**Which of the single layers has the wanted ionisation energy**

The task: among 13 single layers, find a crystal with an ionisation energy of 5.20 eV, within 0.10 eV. VASP with HSE06 calculates one candidate after another. We use crystal structures that PBEsol relaxed beforehand. Earlier calculations provide the following values of the band gap for the candidates.

```
candidate  band gap (eV)
CdBiSbTe4          1.010
BiSb5Se9           1.017
GePb3I8            3.055
InClO              4.262
GeC                2.874
Sn4TeSeS2          1.096
Na2ReBr6           2.894
AsCl3              3.891
SbCl3              3.679
ZnCdI4             3.227
Zr2HfSe6           1.097
ZrHf2S6            1.951
BiCl3              4.367
```

To choose among the candidates, the search uses what earlier results show for single layers, namely that a larger band gap mostly comes with a higher ionisation energy.

For GePb3I8, the first candidate, the calculated ionisation energy is 6.65 eV. Too high, so we pick a crystal with a smaller band gap, namely ZrHf2S6 at 1.951 eV. It yields 6.91 eV. The value for ZrHf2S6 moves the wrong way. Clearly the band gap is not all that counts. A smaller band gap should bring the value down, so we try CdBiSbTe4 (1.010 eV) and find 5.24 eV. That matches the target of 5.20 eV, and the search stops after three runs.